Here we search for the biaxial strain in the (001) plane that gives SiGe2 (I-4m2) a minimum direct gap of 1.12 eV, within 0.02 eV. Each run is a calculation with HSE06@PBE in GPAW. A different method, r2SCAN, was used earlier to relax the crystal structures. The available settings are -1, 0, +1 and +2 %, and runs can only be done at these values.

For a start, we try 0 %, which gives 1.04 eV. This value is below the target. With only one run, we cannot yet tell which direction helps, so we try -1 % next and get 1.12 eV. Good, that lies within the tolerance of the target value. The search ends here.